# Matching a target work function within a set of films with (110) faces that contain oxygen

We want to find, among 13 films with (110) faces that contain oxygen, one whose work function is 5.69 eV to within 0.10 eV. Each candidate is calculated in turn with r2SCAN in the unnamed code. For each candidate, the mean nearest-neighbour distance is known from earlier work, and the table below summarises it.

```
candidate       crystal structure                     film  mean nearest-neighbour distance (Å)
Ti4CO(110)                 I4_1md                    7.4 Å                               2.0605
MnZn2CdO4(110)                  –   9 Å, Mn at the surface                               2.1132
NbSbO2(110)                     –   8 Å, Sb at the surface                               2.0571
W3SeO5(110)                     –  10 Å, Se at the surface                               2.0237
HfO2(110)                P4_2/mnm                    3.5 Å                               2.0429
Ag2O3(110)                   Fdd2                    8.1 Å                               1.8852
NbO(110)                        –   8 Å, Nb at the surface                               2.0615
V4SeO7(110)                     –  13 Å, Se at the surface                               1.9161
NbRuO2(110)                     –   8 Å, Ru at the surface                               2.0175
IrO2(110)                I4_1/amd                    6.8 Å                               1.9170
WO2(110)                        –   10 Å, O at the surface                               1.9400
VO2(110)                   rutile                    9.6 Å                               1.8470
Ba2FeBiO6(110)              Fm-3m                   11.7 Å                               2.0614
```

Among films with (110) faces that contain oxygen, a larger mean nearest-neighbour distance has mostly gone together with a smaller work function in earlier results. We use this to choose the next candidate.

1. Starting with NbSbO2(110), the work function is 3.37 eV.
2. Below target. The next choice is Ag2O3(110), with a smaller mean nearest-neighbour distance of 1.8852 Å. Its result is 5.70 eV.

This crystal therefore fulfils the search, which ends after two runs.